We wish to determine the strain along [001] under uniaxial stress that brings the minimum direct gap of Al2InN3 (Cmc2_1) to 2.007 eV, to within 0.007 eV. The calculations are made in VASP 6.6.1 with r2SCAN. The calculations can be carried out only at the following settings: -1.5, -0.75, 0, +0.75 and +1.5 %.

We begin at +0.75 % and obtain 1.943 eV.

The result falls short of the target. With only one point, the right direction is unknown, so a second calculation follows at -0.75 %. It gives 2.010 eV.

The value agrees with the target of 2.007 eV within the tolerance, which concludes the search after two runs.

If we interpolate between the results, we find that exactly 2.007 eV would be obtained at approximately -0.683 %.